### How the biaxial strain in the (10-10) plane can be chosen to give Ti4W5 (P-3m1) a set density of states near the Fermi level

The question for Ti4W5 (P-3m1) is this: at which biaxial strain in the (10-10) plane does its density of states near the Fermi level come to 1.161 states/eV per atom, within 0.006 states/eV per atom? Calculations with r2SCAN in VASP will tell us. The only settings at which we can run the calculation are -2, -1, 0, +1 and +2 %.

At 0 %, the first calculation gives a value of 1.187 states/eV per atom. Since the result is too high and one point does not reveal the direction, we try +1 % next and obtain 1.240 states/eV per atom. The direction was wrong, so we move to the other side, to -2 %, and find 1.143 states/eV per atom. The straight line through the two most recent runs crosses the target at about -1.4 %. Taking the closest available setting, -1 %, we find 1.158 states/eV per atom. The result therefore lies close enough to the target of 1.161 states/eV per atom, and we stop after four runs.